### Search among crystals that contain tin for a given band gap

Which of 13 crystals that contain tin has a band gap of 1.70 eV within 0.07 eV? Band gap is calculated one candidate at a time with HSEsol in VASP. Before these calculations, all structures were relaxed with r2SCAN.

Mean atomic mass, already known, for each candidate:

| candidate | structure | mean atomic mass (u) |
|---|---|---|
| ZnGa2SnN4 | Pm | 47.45 |
| HfGeSn4N8 | Pm | 59.86 |
| MgAg2SnSe4 | I-42m | 84.33 |
| Sn2Pb3S5 | C2/m | 101.93 |
| La2NiSnO6 | P4/mmm | 55.12 |
| Sn5Te3Se2 | R-3m | 113.43 |
| GeSn | P-3m1 | 95.67 |
| CsSnBr3 | cubic perovskite | 98.27 |
| SiGe5Sn2 | P3m1 | 78.58 |
| TiSn3Te8 | R-3m | 118.73 |
| Si5Sn3 | Cmm2 | 62.07 |
| Sr2ZrSnO6 | Fm-3m | 48.12 |
| Ge4SnTe2Se3 | I4mm | 90.13 |

Among crystals that contain tin, those with a higher mean atomic mass have mostly had a smaller band gap in earlier results, which guides the search.

Sr2ZrSnO6 first. Its band gap comes out as 5.73 eV.

The value is above the target, so the next candidate has a higher mean atomic mass. This is Sn5Te3Se2 (113.43 u), which gives 0.00 eV.

By a straight line through the last two results, the target lies near a mean atomic mass of 94.05 u. GeSn, at 95.67 u, comes nearest and gives 0.00 eV.

Below the target, so a lower mean atomic mass is tried next. Si5Sn3, at 62.07 u, gives 0.25 eV.

Since the target is undershot, the next candidate is La2NiSnO6, whose mean atomic mass is lower at 55.12 u, and it returns 1.73 eV.

Match found after five runs: this crystal meets 1.70 eV within tolerance.